At what biaxial strain in the (001) plane does the volume per atom of SiGe (Pmma) come to 21.789 Å³, within a tolerance of 0.030 Å³? This is settled by calculations at the PET-OMat-S level in UPET 0.3.1. Calculations are, however, available only at -1, -0.5, 0, +0.5 and +1 %, so the answer must be drawn from these settings alone.

The first run, at 0 %, gives 21.945 Å³.

-0.5 % is the setting taken next. The reasoning is straightforward: the value is at present too high, and stretching a crystal usually gives it more volume. At -0.5 % the calculation gives 21.808 Å³. The target of 21.789 Å³ is reached at -0.5 %, with a value of 21.808 Å³, after two runs.